## Search for a given band gap among crystals that contain gallium

The aim is to identify, among 8 crystals that contain gallium, a crystal whose band gap is 3.94 eV within 0.06 eV. Calculations with PBE in SIESTA are performed on one candidate at a time. For each candidate the formation energy is known from prior calculations, as set out below.

```
candidate  structure  formation energy (eV/atom)
Ga4N3F3           C2                     −1.2684
LaGa2         P6/mmm                     −0.6979
ScGaSi2O7         C2                     −2.6763
LuGaGe          Imma                     −0.3831
Ga3AsP2        P-4m2                     −0.3928
TaGaAs            C2                     −0.1875
Ga3InO6           Cm                     −1.7471
GaInCdSe4        I-4                     −0.6309
```

Among crystals that contain gallium, previous calculations indicate that a higher formation energy generally accompanies a smaller band gap. The search is directed accordingly. The first calculation concerns LuGaGe and yields a band gap of 0.00 eV. As the result is too low, ScGaSi2O7 is chosen next, its formation energy of −2.6763 eV/atom being lower. It produces 3.92 eV. With 3.92 eV, ScGaSi2O7 satisfies the target of 3.94 eV, after two runs.